**A target bulk modulus among crystals that contain vanadium**

The workflow calculates the bulk modulus of 16 crystals that contain vanadium, one at a time. It stops when a result lies within 6.00 GPa of 142.23 GPa. The calculations use PET-MAD-S 1.6 in UPET.

For each candidate, the formation energy is already known from earlier calculations. The table shows these values.

```
candidate	formation energy (eV/atom)
HfV3N4 (R-3m)	-1.3379
V6CN5 (P2/m)	-1.0957
Ta3VC4 (Pm-3m)	-0.6815
VMoSi2 (Pmmm)	-0.1567
Ti2VC2N (I4mm)	-1.2085
Ta3V7C6 (P-62m)	-0.3272
NbVN2 (P3m1)	-1.0045
Ti2VC3 (Immm)	-0.8988
V2Al (I4/mmm)	-0.2022
V2SiS2N2 (P-6m2)	-0.9972
Ta3V2C5 (Immm)	-0.6658
V2WCN2 (P3m1)	-0.8887
HfVSi2 (Pmmm)	-0.2868
TiVGe4 (F222)	-0.2616
V2Al5 (P4/mbm)	-0.2264
VAlN (P4/nmm)	-0.7003
```

Among crystals that contain vanadium, a higher formation energy mostly goes with a lower bulk modulus. The search uses this to choose the next candidate. The first calculation is for Ti2VC2N. The bulk modulus is 249.62 GPa. The result lies above the target. The search moves to a higher formation energy. The next candidate is Ta3V7C6, with -0.3272 eV/atom. It yields 242.36 GPa. The value is too high. V2Al is calculated next, because its formation energy of -0.2022 eV/atom is higher. The result is 144.82 GPa. The target of 142.23 GPa is met by this crystal. The search stops after three runs.